We want to know at which strain along [0001] under uniaxial stress the mean nearest-neighbour distance of YSc2N3 (P-3m1) comes to 2.3023 Å, allowing a deviation of 0.0009 Å. Calculations with PBE in VASP give the answer. The runs can only be made at the following settings: -2, -1, 0, +1 and +2 %.

The search begins with a run at 0 %, which gives 2.3111 Å. To correct a value that is too high, we use the fact that stretching a crystal usually moves its atoms apart. This leads to -2 %, and the run gives 2.3022 Å. That is close enough to 2.3023 Å, and no further runs are needed.